We want the pressure that brings the minimum optical phonon frequency of LiCoO2 (R-3m) to 326.44 cm⁻¹, with a tolerance of 4.00 cm⁻¹. To find it, we run calculations with PBEsol in Quantum ESPRESSO 7.5 at several settings. Keep in mind that results can be obtained for 0, 5, 10 and 15 GPa only, so those are the settings we can check.

Our first try is at 0 GPa, and it comes out at 241.79 cm⁻¹.
We began at one end of the range and got a value below the target. The search can only continue in one direction now. Trying 5 GPa gives 270.53 cm⁻¹.
The last two runs define a straight line that meets the target at around 14.7 GPa. At 15 GPa, the closest setting, we get 323.91 cm⁻¹.
This meets the target of 326.44 cm⁻¹ within the tolerance, which took three runs in all.